## A target density of states near the Fermi level among crystals that contain barium

The task is to find, among 10 crystals that contain barium, a crystal whose density of states near the Fermi level is 0.268 states/eV per atom to within 0.020 states/eV per atom. I run MS2 calculations in VASP for one candidate after another. For the structures themselves I relied on a prior relaxation with PBEsol. The mean atomic mass of each candidate is already known and is listed below.

| candidate | mean atomic mass (u) |
|---|---|
| Ba3N (P6_3/mcm) | 106.50 |
| Ba3P (P6_3/mcm) | 110.74 |
| Ba2TaRuO6 (P4/mmm) | 65.27 |
| Ba2NbVO6 (P4/mmm) | 51.45 |
| BaNbMnBi2 (I-4m2) | 140.63 |
| BaSiBH (P3m1) | 44.31 |
| BaAl2PbO6 (P4/mmm) | 49.45 |
| Ba2TiNbO6 (P4/mmm) | 51.14 |
| BaFeO3 (cubic perovskite) | 48.23 |
| BaNbMnAs2 (I-4m2) | 87.00 |

I choose the next candidate using a trend from earlier results: in crystals that contain barium, a higher mean atomic mass mostly comes with a higher density of states near the Fermi level. The first candidate is Ba2TiNbO6. Its density of states near the Fermi level comes out as 0.202 states/eV per atom. The value falls short of the target, so I move to Ba2TaRuO6, whose mean atomic mass of 65.27 u is higher. The calculation gives 0.205 states/eV per atom. Since the value is too low, I choose a crystal with a higher mean atomic mass, namely BaNbMnAs2 at 87.00 u. Its result is 0.438 states/eV per atom. If the results so far and the search rule are right, the wanted crystal has a mean atomic mass between 65.27 u and 87.00 u. I find no untried candidate in that range, so I end the search here. The closest I got was Ba2TaRuO6, at 0.205 states/eV per atom, against a target of 0.268 states/eV per atom.